To find which of 15 crystals that contain aluminium reaches a longitudinal speed of sound of 7.61 km/s within 0.10 km/s, the candidates are calculated in turn with PET-OMat-S in UPET.

The following table gives the mean nearest-neighbour distance of the candidates, as obtained in earlier calculations.

| candidate | structure | mean nearest-neighbour distance (Å) |
|---|---|---|
| Al3In5Sb6P2 | Pm | 2.6332 |
| Nb3Al7Ru2 | Fmmm | 2.7431 |
| Al2NiAgRu | I4mm | 2.5620 |
| AlWC2 | P-6m2 | 2.0341 |
| Al5Fe2Ni3 | C2/m | 2.4584 |
| YMnAl | P4/nmm | 2.6925 |
| Al3GaFe2 | C2 | 2.5090 |
| Nb6AlIn | Pm-3 | 2.6463 |
| AlCuAg | I4mm | 2.6164 |
| Al3GaCo4 | Im-3m | 2.4750 |
| Al2GaIn5Sb2P6 | Fmm2 | 2.5050 |
| ScAl2InN4 | Aem2 | 1.9657 |
| AlFe2Co4Ge | P4/nmm | 2.4643 |
| Al4Te3S | Pm-3m | 2.8702 |
| AlGa5Sb3P3 | R3 | 2.4711 |

Earlier results for crystals that contain aluminium show that those with a larger mean nearest-neighbour distance mostly have a lower longitudinal speed of sound. The next candidate is chosen with this in mind.

The first crystal to be calculated is AlGa5Sb3P3, and the result is 4.58 km/s. The last result falls short of the target, so AlWC2 is calculated next, with a smaller mean nearest-neighbour distance of 2.0341 Å. It gives 6.37 km/s. Since the value is too low, a candidate with a smaller mean nearest-neighbour distance is chosen next. This is ScAl2InN4, whose mean nearest-neighbour distance is 1.9657 Å, and its result is 7.60 km/s. This crystal is the one that was looked for, so the search ends here.